### Selection of a crystal by bulk modulus from crystals that contain arsenic

This search looked for a bulk modulus of 76.3 GPa, within 2.0 GPa, among 10 crystals that contain arsenic. The bulk modulus was computed candidate by candidate with PBEsol in VASP.

For reference, the candidates' volumes per atom from earlier calculations were as follows.

| candidate | structure | volume per atom (Å³) |
|---|---|---|
| Ga2In2Sb3As | Pmm2 | 29.9 |
| Al3GaSb3As | Amm2 | 27.6 |
| Al4InAs2P3 | Imm2 | 22.3 |
| CdSiAs2 | I-42d | 23.8 |
| SiGeAs2O | Cc | 20.4 |
| AlIn4Sb3As2 | Cm | 30.8 |
| ZnCdAsI | R3m | 30.3 |
| Al4GaSb2As3 | R3m | 25.4 |
| GaB5As3P3 | P3m1 | 13.8 |
| Al4SbAs2P | Pmm2 | 23.7 |

For crystals that contain arsenic, earlier results indicated that the bulk modulus was mostly lower when the volume per atom was larger. Candidates were picked on that basis.

Candidate 1, Al4SbAs2P, gave a bulk modulus of 69.9 GPa.

Below target, so the search moved to a smaller volume per atom: Al4InAs2P3 (22.3 Å³) gave 76.9 GPa.

This crystal met the target, so the search stopped here.